At which biaxial strain in the (001) plane does the band gap of BaSiO3 (Amm2) come to 3.53 eV, within 0.04 eV? We answer this with calculations using PBE in GPAW. Before these calculations, the structures were relaxed with a different method, PBEsol. The settings available for the runs were -2, -1, 0, +1 and +2 %, and no others.

Our first run is at +1 %, and it comes out at 2.96 eV. The value is below the target. With only one run we cannot tell which direction helps, so we try 0 % as well, which gives 3.16 eV.

A linear estimate from the last two runs puts the target near -1.8 %, so we run at -2 %, the closest setting available, and get 3.54 eV. Since the result now agrees with the target within the tolerance, no further runs are needed.